It is asked at which biaxial strain in the (100) plane the strain normal to the plane of NiPtSiGe (Pm) reaches 0.9 %, within 0.2 %. The question is answered by calculations with PBEsol in VASP 6.6.1. The settings open to calculation are restricted to -2, -1, +1 and +2 %.

A value of 2.2 % results from the first run, at -2 %.

Because the current result is too high and a crystal that is stretched in a plane usually gets thinner across it, the search proceeds to -1 %. The value found there is 1.0 %.

This value lies within the tolerance of the target, so the search is concluded after two runs.